This part looks for the biaxial strain in the (010) plane that gives Mo2Te3S (Imm2) a minimum direct gap of 0.42 eV, within 0.01 eV. All runs use optB88-vdW in CP2K. We can only run the calculation at -1, -0.5, 0, +0.5 and +1 %.

We start at 0 %, which gives 0.37 eV. The value is too low. With a single run we cannot yet tell the direction, so the next run is at −1 %, which gives 0.46 eV. From a straight line through the two latest points, the target should lie near −0.56 %. At −0.5 %, the nearest available setting, we get 0.42 eV. With that, the result is within the tolerance and the search is done.